### A target degree of spin polarisation near the Fermi level among crystals that contain zirconium

Which of 10 crystals that contain zirconium has a degree of spin polarisation near the Fermi level of 56.6 %, within 1.0 %? I calculate the degree of spin polarisation near the Fermi level with PBE+D3(BJ) in VASP 6.6.1, one candidate at a time.

I do not need to calculate the mean atomic mass. It is known for all candidates and listed here.

| candidate | mean atomic mass (u) |
|---|---|
| ZrV2Se5S (P3m1) | 68.89 |
| ZrHfVTe6 (P3m1) | 120.70 |
| ZrVO4 (P-3m1) | 34.36 |
| ZrVSe3S (P3m1) | 68.52 |
| ZrVTe2S2 (P3m1) | 76.91 |
| ZrVSe2S2 (Pm) | 60.70 |
| ZrVSe2S2 (P-3m1) | 60.70 |
| ZrVTe2Se2 (Pm) | 92.55 |
| Zr2VTe3Se3 (P3m1) | 94.79 |
| Zr2VSe3S3 (P3m1) | 62.94 |

For crystals that contain zirconium, earlier results suggest that the degree of spin polarisation near the Fermi level is mostly lower where the mean atomic mass is higher. I let this guide the search.

My first calculation is for ZrVSe2S2 (Pm), and it gives 73.2 %. Since the value is too high, I choose a crystal with a higher mean atomic mass, namely ZrVTe2S2 at 76.91 u. Its result is 30.1 %. If I draw a straight line through the last two results, the target falls at a mean atomic mass of about 66.94 u. The closest remaining candidate is ZrVSe3S, at 68.52 u, and it yields 56.5 %. So this is the crystal the search was after, and I stop here.